**Setting the mean nearest-neighbour distance of Li2S (antifluorite) through the share of S replaced by Te**

We want to know at which share of S replaced by Te the mean nearest-neighbour distance of Li2S (antifluorite) comes to 2.6137 Å, give or take 0.0200 Å. The calculations were done with PBEsol in Quantum ESPRESSO 7.5. Keep in mind that we can run it at 0, 25, 75 and 100 %, and at no other setting.

Starting at 25 %, the result was 2.5156 Å. This is below the target, but a single run doesn't show which way to move. A second run at 100 % gave 2.7916 Å.

The linear estimate from the two latest runs is about 52 %. At 75 %, the nearest setting available, the result was 2.6154 Å. With 2.6154 Å at 75 %, the target is met. In all, this took three runs.